Selecting from crystals that contain mercury for a required bulk modulus

Using Stillinger-Weber in LAMMPS, we calculate the bulk modulus of 12 crystals that contain mercury one after the other until one of them comes within 0.9 GPa of 76.2 GPa.

For each candidate, the volume per atom from earlier calculations is listed here.

\begin{tabular}{lr}
\hline
candidate & volume per atom (Å³) \\
\hline
ZnHg4Se3S2 (Imm2) & 25.754 \\
Zn3HgTe2Se2 (Cm) & 26.765 \\
Zn2HgSe3 (Imm2) & 24.448 \\
Cd3HgTe4 (P-43m) & 33.910 \\
ZnCd2HgS4 (P1) & 23.589 \\
ZnCdHg4Se6 (Cm) & 27.110 \\
CdHg4Te5 (Imm2) & 33.755 \\
Hg6SeS5 (P-4m2) & 25.603 \\
Hg4SeS3 (Pmm2) & 25.836 \\
ZnCdHg2S4 (P3m1) & 23.579 \\
Zn2CdHgSe4 (Pm) & 25.174 \\
HgCdSe2 (Cm) & 27.912 \\
\hline
\end{tabular}

In crystals that contain mercury, as earlier results show, the bulk modulus mostly decreases as the volume per atom becomes larger. This served as our guide in the search.

1. First we calculate Zn2CdHgSe4 and obtain 59.8 GPa.
2. To bring the value up, we take ZnCdHg2S4, which has a smaller volume per atom (23.579 Å³). This gives 76.3 GPa.

That matches the target of 76.2 GPa, and the search stops after two runs.